# Finding the biaxial strain in the (010) plane that gives Nb3V2CN4 (Amm2) a chosen mean nearest-neighbour distance

For Nb3V2CN4 (Amm2) we are looking for the biaxial strain in the (010) plane that gives a mean nearest-neighbour distance of 2.193 Å, with a tolerance of 0.003 Å. The calculations use PBEsol in VASP. Keep in mind that runs are possible only at 0, +1.5, +3 and +4.5 %, and at no other setting.

First we try 0 %. The result is 2.141 Å. Here the physics tells us where to go: stretching a crystal usually moves its atoms apart. Our value is too low, so we step to +1.5 % and get 2.161 Å. Putting a straight line through the last two results puts the target at roughly +3.9 %. The closest setting is +4.5 %, and there we get 2.195 Å. Close enough, so no further runs are needed.

Every run mentioned so far appears in the table below, earliest first.

```json
[
  {"strain (%)": 0, "mean nearest-neighbour distance (Å)": 2.141},
  {"strain (%)": 1.5, "mean nearest-neighbour distance (Å)": 2.161},
  {"strain (%)": 4.5, "mean nearest-neighbour distance (Å)": 2.195}
]
```